The ionisation energy of Be2CdHgS4 (P3m1) is to be brought to 5.792 eV, within 0.030 eV, by choosing the thickness of a film with (11-20) faces. PBE+D3(BJ) calculations in SIESTA 5.4.2 are used. All structures were first relaxed with PBEsol. The values were then calculated on these structures. The possible settings are 3.7, 5.6, 7.5 and 9.3 Å. Values between them were not calculated.

A first calculation at 3.7 Å yields 5.977 eV. A result that is too high at an extreme setting leaves settings on one side only. The search therefore continued with 7.5 Å. This run gave 5.654 eV.

Since the target lies between the values at 3.7 Å and 7.5 Å, the next setting is 5.6 Å. It yields 5.798 eV. The value is within the tolerance of the target, so the search stopped.